Finding the biaxial strain in the (001) plane that gives Cd3SeS2 (P2/m) a target density

The target is a density of 6.610 g/cm³ (within 0.008 g/cm³) for Cd3SeS2 (P2/m). Calculations with PBEsol in Quantum ESPRESSO locate the required biaxial strain in the (001) plane. We considered exclusively the values -2.4, -1.6, -0.8 and 0 %.

The first run, at 0 %, gives 6.439 g/cm³. Physical reasoning sets the next step: stretching a crystal usually lowers its density. As the value is too low, the search continues at -1.6 % and obtains 6.550 g/cm³.

Linear estimation from the last two points suggests about -2.46 %, so -2.4 % is run next, yielding 6.607 g/cm³. Since this matches the target of 6.610 g/cm³ within the tolerance, no further runs are needed.